**A wanted density sought among crystals of four elements**

Calculations with PBEsol in the unnamed code are made for one candidate at a time, to find which of 9 crystals of four elements has a density of 5.00 g/cm³ within 0.20 g/cm³. Known values of the mean atomic mass are given for all candidates in the following table.

```
candidate    structure  mean atomic mass (u)
MgZn2Se2S       Cmc2_1                  57.5
Ba3In2Te3O3       Imm2                  97.5
Si6Ge7Sn2C        P3m1                  57.9
HfRuWC           P-6m2                 118.9
Ga2InSb2P         P3m1                  88.1
MnFeC2O6           R-3                  23.1
Cu2HgSnSe4       I-42m                  95.3
ErBi2ClO4       P4/mmm                  85.6
Ga5SbAs2P2        Imm2                  68.2
```

For crystals of four elements, a higher mean atomic mass has mostly been found together with a higher density. The next candidate is chosen on this basis.

The first candidate is MgZn2Se2S, for which a density of 4.25 g/cm³ is obtained. Too low a value is obtained, so the search moves to a higher mean atomic mass. For Ga5SbAs2P2, with 68.2 u, the result is 5.00 g/cm³. With this result, the search is concluded. This crystal meets the target.